Crystals of three elements with a prescribed longitudinal speed of sound

The search covers 11 crystals of three elements, with a longitudinal speed of sound of 7.801 km/s, within 0.200 km/s, as the aim. One candidate at a time is calculated with LDA in GPAW 26.7.0.

Earlier calculations give the volume per atom of each candidate, as listed in the table below.

```
candidate	structure	volume per atom (Å³)
MgNiP	half-Heusler	13.8
ZrRhAs	half-Heusler	18.0
In4SbP3	P-43m	26.6
TiBeSi	P6_3/mmc	12.1
Al3As2P	P3m1	21.6
AlBAs2	R3m	17.7
SiSnC2	P-4m2	12.6
AlInO3	R32	10.3
SiGe2Pb	P-4m2	25.2
YScN2	P4/mmm	12.5
NaAuSe	P6_3/mmc	21.5
```

Earlier results for crystals of three elements show that those with a larger volume per atom mostly have a lower longitudinal speed of sound. The choice of candidate follows this rule.

The search starts with YScN2, which gives 8.605 km/s.

Since the result is too high, MgNiP is taken next, with its larger volume per atom of 13.8 Å³. It gives 6.403 km/s.

A straight line through the last two results puts the target at a volume per atom of about 13.0 Å³. Of the crystals left, SiSnC2 comes nearest, at 12.6 Å³, and gives 7.933 km/s.

The crystal sought is thus found, its value meeting the target of 7.801 km/s within the tolerance.